We look for a crystal with a formation energy of -2.82 eV/atom, within 0.10 eV/atom, among 16 crystals that contain aluminium, calculating one candidate after another with SevenNet-l3i5 in SevenNet.

For each candidate, the volume per atom has already been calculated. Those values are as follows.

| candidate | structure | volume per atom (Å³) |
|---|---|---|
| LaLuAl2O6 | P2_1/c | 12.963 |
| Mg3AlInO6 | R3m | 11.820 |
| Al2NiCu2 | R3m | 12.783 |
| Zr10AlSnPb6 | P-31m | 23.032 |
| TiAl2PbO6 | P-3m1 | 11.684 |
| ZnAlFe2Co4 | P4/nmm | 11.764 |
| AlIn3 | P-6m2 | 25.005 |
| Al3AgAs2Se2 | P-4m2 | 24.581 |
| MgScZnAl3O8 | R3m | 10.374 |
| BaSr3Nb2Al2O12 | I4mm | 12.723 |
| AlPt | CsCl type | 14.764 |
| Sc2ZnAl | P4/mmm | 18.908 |
| AlGa2InSb2As2 | Cm | 28.205 |
| GaAlP2 | Pmn2_1 | 20.781 |
| AlBiAsP | Pmm2 | 28.228 |
| Al2GaAsP2 | Imm2 | 21.620 |

For crystals that contain aluminium, past results indicate that the volume per atom and the formation energy tend to rise together. A larger volume per atom therefore points to a higher formation energy, which informs the next choice.

First up is AlIn3: its formation energy comes out at 0.10 eV/atom.

To bring the value down, the next choice has a smaller volume per atom: TiAl2PbO6, at 11.684 Å³, giving -2.36 eV/atom.

Too high, so we turn to a smaller volume per atom, choosing MgScZnAl3O8 (10.374 Å³), which gives -2.84 eV/atom.

That settles it: this is the crystal that meets the target of -2.82 eV/atom.